### Finding the pressure that gives Se2C (Pa-3) a target effective electron mass

For Se2C (Pa-3), I want the pressure that puts the effective electron mass at 1.55 mₑ, within 0.02 mₑ. The runs use r2SCAN+rVV10 in the unnamed code. The available settings are 0, 0.5, 1, 1.5 and 2 GPa, and I have no runs between them.

I start at 0 GPa, which gives 1.74 mₑ. At the extreme setting used first, the computed value is too high. The remaining settings lie on a single side, and 0.5 GPa is taken next. It gives 1.62 mₑ. The last two runs, joined by a straight line, point to about 0.79 GPa. I take 1 GPa as the nearest setting and obtain 1.54 mₑ. That is close enough to the target of 1.55 mₑ, and the search ends here.